To find the strain along [0001] under uniaxial stress that brings the transverse strain of SnGeSiC (R3m) to 0.14 % (within 0.03 %), I ran a series of PBEsol calculations with VASP. You can't pick an arbitrary value here. Runs are possible only at -2, -1, +1 and +2 %.

The first run, at +2 %, gives −0.29 %. The value so far is too low. Since a crystal that is stretched in one direction usually shrinks across it, the next setting to try is −1 %, and that gives 0.16 %. That meets the target within the tolerance, and the search ends here. Interpolated between the runs, the setting for exactly 0.14 % is about −0.87 %.